## Which of the films with (11-20) faces has the wanted ionisation energy

This exercise looks for an ionisation energy of 5.81 eV, within 0.08 eV, among 14 films with (11-20) faces. Candidates are run one after the other with WC in GPAW. Before the calculations, each structure was relaxed using r2SCAN.

For each candidate the band gap is already known from previous calculations, as shown below.

```
candidate         crystal structure    film  band gap (eV)
ZnHgSeS(11-20)                 P3m1   8.1 Å            1.4
Zn2BeSeS2(11-20)               P3m1   5.6 Å            2.4
MgS2(11-20)                    R-3m   9.8 Å            1.0
CaBe2As2(11-20)               P-3m1   3.9 Å            2.2
ZnCdSe2(11-20)                  R3m   4.1 Å            2.3
LuZnCuAs2(11-20)               P3m1   8.1 Å            0.5
MgHg2S3(11-20)                 P3m1   8.2 Å            1.4
Sn3Te2Se(11-20)               P-3m1   4.4 Å            1.0
CdSiTeC(11-20)                  R3m   3.9 Å            1.4
MgZnSeS(11-20)                  R3m   4.0 Å            3.2
ZnCdTeSe(11-20)                 R3m   4.3 Å            2.1
GePb3C2(11-20)                 P3m1   5.9 Å            0.4
GaInAsN(11-20)                 P3m1   3.8 Å            1.9
GaInP2(11-20)                  P3m1  10.0 Å            1.4
```

Among films with (11-20) faces, a larger band gap has mostly gone with a higher ionisation energy in earlier results. The search uses this to choose candidates. The search begins with GaInP2(11-20), which gives 5.31 eV. The value is too low. ZnCdTeSe(11-20), with a larger band gap of 2.1 eV, comes next and gives 5.60 eV. Drawing a straight line through the last two results gives a band gap of about 2.6 eV for the target. Next, then, is Zn2BeSeS2(11-20) (2.4 eV), with 6.02 eV. A straight line through the last two results puts the target at a band gap of about 2.2 eV. Of those left, CaBe2As2(11-20) comes nearest (2.2 eV), and it gives 4.54 eV. The last two results, joined by a straight line, point to a band gap near 2.4 eV. Running ZnCdSe2(11-20), whose band gap of 2.3 eV is the nearest among those left, gives 5.82 eV. The result matches the target of 5.81 eV, so this is the crystal sought. The search ends after five runs.